Among 15 films with (100) faces, we look for an ionisation energy of 6.231 eV, within 0.200 eV, by computing one candidate at a time with HSE06@PBE in GPAW. The crystal structures come from a prior relaxation with PBE.

We list the band gap of all candidates, taken from earlier calculations, in the table below.

| candidate | crystal structure | film | band gap (eV) |
|---|---|---|---|
| HfO2(100) | P4_2/mnm | 12.1 Å | 5.8 |
| Sr2MgB2O6(100) | C2/m | 12.0 Å | 4.8 |
| AlGa4P5(100) | Imm2 | 5.8 Å | 1.2 |
| KMgSb(100) | P4/nmm | 19.4 Å | 1.6 |
| Al2InP3(100) | Cmc2_1 | 12.0 Å | 2.5 |
| Mg3ZnO4(100) | I4/mmm | 8.5 Å | 4.0 |
| Al2O3(100) | C2/m | 17.4 Å | 6.0 |
| AlGa2As2P(100) | Imm2 | 6.0 Å | 1.0 |
| Ga2InAsP2(100) | Imm2 | 4.0 Å | 2.5 |
| Ga2SeS2(100) | Imm2 | 5.6 Å | 2.7 |
| ZrHfO4(100) | Pmmn | 3.6 Å | 5.5 |
| KMgAs(100) | P4/nmm | 4.6 Å | 1.6 |
| Ga2AsP(100) | Pmn2_1 | 5.9 Å | 1.6 |
| HfGeO4(100) | I-4m2 | 5.8 Å | 4.0 |
| LiSiNO(100) | Pca2_1 | 5.2 Å | 4.7 |

In earlier results for films with (100) faces, crystals with a larger band gap mostly show a higher ionisation energy. The search relies on this trend.

The first candidate is Ga2AsP(100), whose ionisation energy comes out at 5.877 eV. A larger band gap should raise the result, so we calculate Al2InP3(100), with 2.5 eV, and find 6.176 eV. This makes it the crystal sought, and the search stops here.